At which biaxial strain in the (010) plane does ZrHfTi2N4 (Pmmm) attain a volume per atom of 11.20 Å³, to within 0.02 Å³? This was determined from MACE-MPA-0 calculations performed with MACE. Calculations are available only at the following settings: -0.8, 0, +0.8 and +1.6 %.

The first setting, 0 %, gives a value of 10.95 Å³. It is known that stretching a crystal usually gives it more volume. As the value so far was too low, the search moved to +0.8 %, where the result was 11.07 Å³. The straight line through the last two points meets the target at roughly +1.67 %. We therefore ran +1.6 %, the nearest available setting, and obtained 11.20 Å³. This agrees with the target of 11.20 Å³ within the tolerance, and the search ends after three runs.